Among 13 crystals of four elements, we look for a Young's modulus of 184.7 GPa, allowing 8.0 GPa. Candidates are calculated one after another with MACE-MPA-0 in MACE. For each candidate, the volume per atom is already known from earlier calculations:

| candidate | structure | volume per atom (Å³) |
|---|---|---|
| Ti3GeN4O2 | P1 | 16.25 |
| CaLi4Se2I2 | P4/mmm | 27.51 |
| ScTaGa2Pd2 | Pmc2_1 | 16.67 |
| CaZnCd2O4 | P-42m | 15.96 |
| ZrTi2TaSi4 | Pm | 15.67 |
| TaNb2CN2 | P-6m2 | 11.08 |
| Hf2AlCuO6 | R3 | 11.28 |
| BaCaRu2O6 | Fm-3m | 12.82 |
| SrHfSi3O9 | P-6c2 | 14.01 |
| RbScHf2O6 | P4/mmm | 15.20 |
| Li4MgRh2Pb | R3m | 16.07 |
| NiAu2PdSi4 | Pm | 15.13 |
| BeAg2PbSe4 | I-4 | 25.72 |

Among crystals of four elements, a larger volume per atom has mostly gone with a lower Young's modulus in earlier results. We use this to pick candidates.

SrHfSi3O9 comes first, and its Young's modulus is 134.0 GPa. The value is too low, and TaNb2CN2, having a smaller volume per atom of 11.08 Å³, is therefore examined. It gives 310.5 GPa. By a linear estimate the target lies at a volume per atom of about 13.17 Å³. BaCaRu2O6 (12.82 Å³) is the nearest candidate left and gives 152.0 GPa. A linear estimate from the last two points suggests a volume per atom near 12.46 Å³. Of those left, Hf2AlCuO6, at 11.28 Å³, comes closest and yields 179.0 GPa. This crystal is the one we were looking for, and the search ends here after four runs.